The band gap of AlGaIn2O6 (R3) should come to 4.14 eV, within 0.03 eV. I searched for the biaxial strain in the (0001) plane that does this, using GLLB-SC in GPAW 26.7.0. All crystal structures come from an earlier relaxation with PBEsol. Keep in mind that the settings are limited to -2, -1, 0, +1 and +2 %.

I began with a run at 0 %. It came out at 4.29 eV. The value was too high. With one point I didn't know the direction, so I tried +1 %. That gave 4.16 eV. This lies within the tolerance of the target. The search took two runs.